At which biaxial strain in the (001) plane does the volume per atom of CsF (rock salt) come to 28.44 Å³, within 0.06 Å³? This is answered with calculations in VASP, using r2SCAN. Calculations are available only at 0, +1, +2 and +3 %.

We begin with a run at 0 %. This gives 27.19 Å³. The current value is too low. From physics, stretching a crystal usually gives it more volume. The search therefore moves to +1 %. This run gives 27.60 Å³. A linear estimate from the last two runs puts the target near +3.0 %. The closest setting that can be used is +3 %. The run there gives 28.44 Å³. That meets the target of 28.44 Å³. No further runs are needed.